The task was to find the pressure that brought the lattice parameter a of ZnCd5SeS5 (P3m1) to 4.081 Å, within 0.002 Å. Each run was a Stillinger-Weber calculation done in LAMMPS. We could only run calculations at 0, 0.5, 1 and 1.5 GPa, so we limited the search to these settings.

Our first run was at 0 GPa. It gave 4.103 Å.

We were too high at this stage. Since pressure usually shortens the lattice parameters, we moved to 0.5 GPa, on the side that should correct this. That run gave 4.092 Å.

Using a linear estimate from the last two runs, we expected the target at about 1.00 GPa. The run at 1 GPa, the nearest available setting, gave 4.082 Å.

Since this was close enough to the target of 4.081 Å, no further runs were needed.